### ZrHfSi2 (Pmc2_1): reaching a set density by adjusting biaxial strain in the (010) plane

This part concerns ZrHfSi2 (Pmc2_1). Using PBE calculations in Quantum ESPRESSO 7.5, I search for the biaxial strain in the (010) plane at which its density is 7.75 g/cm³, give or take 0.01 g/cm³. Runs are possible only at -0.8, 0, +0.8 and +1.6 %, so the answer has to come from these settings.

I started at +1.6 %, which gives 7.57 g/cm³. The value so far was too low. Since stretching a crystal usually lowers its density, I moved to +0.8 %, on the side this points to, and obtained 7.65 g/cm³. From a straight line through the two most recent points, the target should be near -0.20 %. Running at 0 %, the closest available setting, gives 7.75 g/cm³. Since this is within the tolerance, no further runs were needed.